Among 10 crystals that contain oxygen, the aim was to find one with a mean nearest-neighbour distance of 1.751 Å within 0.020 Å. The mean nearest-neighbour distance was calculated for one candidate at a time with PET-MAD-S 1.6 in UPET 0.3.1.

For all candidates, the mean atomic mass had been determined previously. The values are listed below.

| candidate | structure | mean atomic mass (u) |
|---|---|---|
| NbWO5 | I4mm | 50.96 |
| NbNO | P2_1/c | 40.97 |
| Zn8SO7 | P3m1 | 41.69 |
| KLaTi2O6 | Amm2 | 36.97 |
| AlGa2InO6 | P-3m1 | 37.72 |
| La2SeO2 | P-3m1 | 77.76 |
| Sr3ZrTi2O9 | P4/mmm | 39.59 |
| MoO3 | Pna2_1 | 35.99 |
| Mg2As2O7 | C2/m | 28.22 |
| Ba2HfTiO6 | Fm-3m | 59.70 |

Among crystals that contain oxygen, earlier results showed that the mean nearest-neighbour distance was mostly larger where the mean atomic mass was higher, and candidates were chosen accordingly.

A first calculation for Sr3ZrTi2O9 yielded a mean nearest-neighbour distance of 2.127 Å. As the last result was too high, the search moved to a lower mean atomic mass and took Mg2As2O7 (28.22 u), giving 1.748 Å. This crystal was therefore the one sought, and the search ended.